At which thickness of a film with (110) faces does the mean nearest-neighbour distance of AlN (zinc blende) come to 1.880 Å, within 0.002 Å? We answered this with PET-OMat-S calculations in UPET. Only 4.6, 9.3, 13.9 and 18.6 Å are available as settings for the runs.

At 13.9 Å, the result is 1.873 Å. Since the result is too low, we tried 9.3 Å to see the trend. It gives 1.856 Å. Since the result moved away from the target, we tried 18.6 Å instead. It gives 1.881 Å. This meets the target within the tolerance. The search required three runs.